## Finding the strain along [111] under uniaxial stress that gives GaN (rock salt) a desired volume per atom

The aim here is to find the strain along [111] under uniaxial stress at which GaN (rock salt) has a volume per atom of 9.355 Å³ to within 0.008 Å³. We address this with r2SCAN in VASP 6.6.1. Runs are available at -0.8, 0, +0.8 and +1.6 % and at no other settings.

At 0 %, the starting point, the result is 9.412 Å³.

The value so far is too high. Since stretching a crystal usually gives it more volume, the next run moved to -0.8 %, which gave 9.360 Å³.

This is within the tolerance of the target value, so the search ends here after two runs.